This search looks through 8 crystals that contain tin for an elastic constant C33 of 131.1 GPa, within 1.0 GPa. I ran GFN1-xTB calculations in tblite for one candidate after another.

For each candidate, the mean nearest-neighbour distance from earlier calculations is as follows.

| candidate | structure | mean nearest-neighbour distance (Å) |
|---|---|---|
| GeSn | P-3m1 | 2.606 |
| Si4Ge5Sn | I-4m2 | 2.476 |
| Ge4Sn | I-4m2 | 2.540 |
| Si6Ge9Sn | P3m1 | 2.471 |
| Ge5Sn2C | P3m1 | 2.383 |
| GeSn | P3m1 | 2.577 |
| Si9GeSn6 | R3m | 2.483 |
| SiSn | P6_3/mmc | 2.468 |

Earlier results for crystals that contain tin show that those with a larger mean nearest-neighbour distance mostly have a lower elastic constant C33. I use this to guide the choice.

1. Starting candidate: Si4Ge5Sn, result 105.3 GPa.
2. The result is below the target. Next came SiSn, with a smaller mean nearest-neighbour distance of 2.468 Å, which gave 122.6 GPa.
3. To bring the value up, I picked Ge5Sn2C, with a smaller mean nearest-neighbour distance (2.383 Å), and got 131.1 GPa.

This is the crystal the search was meant to find, and no further candidates need checking.